Using r2SCAN in the unnamed code, we searched for the share of Ag replaced by In that brings the volume per atom of LiAg3 (Cu3Au type) to 22.75 Å³, with a tolerance of 0.30 Å³. The calculations could only be carried out at 0, 66.7, 83.3 and 100 %, so the answer has to be read from these settings.

The search opened with a run at 83.3 %, which gave 21.37 Å³.

As the value fell short of the target and one point could not show the way, we added a run at 0 %, which returned 16.51 Å³.

The last step went the wrong way, so we moved to the other side, to 100 %, which gave 22.86 Å³.

The result matches the target of 22.75 Å³ within the tolerance, and with three runs made the search was finished.

An interpolation between the runs puts the setting for exactly 22.75 Å³ at roughly 98.8 %.